Which biaxial strain in the (001) plane gives CsRbSiI5Br (Imm2) the wanted density

We searched for the biaxial strain in the (001) plane that gave CsRbSiI5Br (Imm2) a density of 4.257 g/cm³, within 0.004 g/cm³. The calculations used r2SCAN in VASP. The available settings were 0, +0.8, +1.6 and +2.4 %. No others could be used.

The first run was at +2.4 %. It gave 4.230 g/cm³. We had a value that was too low. The physics was clear: stretching a crystal usually lowers its density. So +0.8 % came next. Its result was 4.287 g/cm³. A straight line through the last two runs reached the target at about +1.64 %. The nearest available setting was +1.6 %. It gave 4.257 g/cm³. This was within the tolerance. The search stopped.